This search looks among 8 crystals of space group Fmm2 that contain boron for a formation energy of -0.2488 eV/atom within 0.0100 eV/atom. Candidates are taken one by one, and each is calculated with PET-OMat-S in UPET. The mean nearest-neighbour distance of each candidate is known from earlier calculations and is listed in the table below.

| candidate | mean nearest-neighbour distance (Å) |
|---|---|
| Co3NiB2 | 2.121 |
| MnCoNi2B2 | 2.130 |
| FeCoPt2B2 | 2.256 |
| Co3PdB2 | 2.162 |
| FeCoNi2B2 | 2.124 |
| In2B2SbP3 | 2.189 |
| CoNi3B2 | 2.120 |
| FeCoPd2B2 | 2.246 |

We can use a trend from earlier results for crystals of space group Fmm2 that contain boron: those with a larger mean nearest-neighbour distance mostly show a higher formation energy. The search begins with Co3PdB2, for which the formation energy is -0.1072 eV/atom. The value is too high. Co3NiB2, whose mean nearest-neighbour distance is smaller at 2.121 Å, comes next and gives -0.2464 eV/atom. That is within the tolerance, so the search ends with this crystal.